## Searching crystals of space group P4/mmm that contain iron for a target Debye temperature

One candidate at a time, PET-OMat-S calculations in UPET 0.3.1 give the Debye temperature of 12 crystals of space group P4/mmm that contain iron, with the aim of reaching 351 K within 8 K.

Earlier calculations give the following mean nearest-neighbour distance for each of the candidates.

| candidate | mean nearest-neighbour distance (Å) |
|---|---|
| NbZn2Fe | 2.658 |
| FeCoNiPt | 2.514 |
| FeCo6Pt | 2.513 |
| Sr2TaFeO6 | 2.126 |
| Fe6CuPt | 2.542 |
| TaFePb2O6 | 2.138 |
| TiFe3 | 2.510 |
| Fe3Ni2Pt | 2.532 |
| FeNiIr2 | 2.612 |
| Mn2FeNi | 2.477 |
| HfFePd6 | 2.763 |
| Ti2MnFe | 2.570 |

Since earlier results for crystals of space group P4/mmm that contain iron show that those with a larger mean nearest-neighbour distance mostly have a lower Debye temperature, the mean nearest-neighbour distance of each candidate offered a guide to where its Debye temperature would lie.

1. The first candidate is Fe3Ni2Pt, and its Debye temperature comes out as 416 K.
2. This is above the target, and NbZn2Fe is chosen next for its larger mean nearest-neighbour distance of 2.658 Å. It yields 348 K.

The search ends here, as this crystal is the one that was looked for.